# WBr2O2 (Pmma): strain along [100] under uniaxial stress required for a given uniaxial stress

Task: find the strain along [100] under uniaxial stress at which WBr2O2 (Pmma) has a uniaxial stress of 2.1 GPa (tolerance 0.2 GPa). Method: rev-vdW-DF2, in VASP. Only the settings -1, -0.5, +0.5 and +1 % are available for calculation.

Starting at −0.5 %: −1.0 GPa.

It is known that more stretching needs more tensile stress. With the value too low, the search moves to +1 %, which gives 2.1 GPa.

The target is 2.1 GPa, and this result is within the tolerance. Total: two runs.